# Locating the biaxial strain in the (11-20) plane at which Zn3CdSe2S2 (R3m) reaches a set mean nearest-neighbour distance

At which biaxial strain in the (11-20) plane does the mean nearest-neighbour distance of Zn3CdSe2S2 (R3m) reach 2.3869 Å, within 0.0020 Å? We answer this with PBEsol calculations in SIESTA 5.4.2. The setting can take the values -1.2, 0, +1.2 and +2.4 %, and runs at intermediate settings are not possible.

The first run, at +1.2 %, gives 2.4088 Å. The current result is too high, and stretching a crystal usually moves its atoms apart. The search accordingly continues with 0 % and obtains 2.3981 Å.

A linear estimate from the last two runs puts the target near −1.3 %. We run at −1.2 %, the closest available setting, and obtain 2.3859 Å. The result is close enough to 2.3869 Å, and no further runs are needed.